The aim here is to find the biaxial strain in the (110) plane at which the volume per atom of Cu3SbS4 (P-43m) equals 21.183 Å³ to within 0.050 Å³. The calculations use r2SCAN as implemented in VASP 6.6.1. Calculations are available only at -3, -2, -1 and 0 %.

A first calculation at 0 % yields 21.484 Å³.

It is known that stretching a crystal usually gives it more volume. Given a result that is too high, the search continued with -1 %, which gave 21.206 Å³. This lies within the tolerance, and the search ends after two runs.